Out of 10 crystals that contain zinc, which one has a Debye temperature of 407.0 K, to within 10.0 K? I calculated the candidates one by one with PET-OMat-S in UPET 0.3.1.

Here is the volume per atom for each candidate, taken from earlier calculations:

```
candidate	structure	volume per atom (Å³)
ZnSn5Se5S	Pm	29.475
Cs3K9Zn2Se8	Cm	35.640
ZnCdHgSe3	P3m1	28.040
Zn2BeSeS2	P3m1	19.359
MgZn3O4	Pm-3m	10.086
ZnO	wurtzite	12.410
MgZn2Se3	I-4m2	24.710
Mg2Zn2Cd4Te5Se3	Pm	31.540
MnZn2Au	P4/mmm	14.925
Zn2HgS3	I-4m2	22.260
```

Earlier results for crystals that contain zinc suggest that a larger volume per atom usually goes with a lower Debye temperature, and we use that to guide the choice. The first candidate, Zn2HgS3, gives 262.9 K. This is too low. Going to a smaller volume per atom leads to ZnO, at 12.410 Å³, which gives 408.6 K. That is within tolerance, so this crystal is the answer to the search.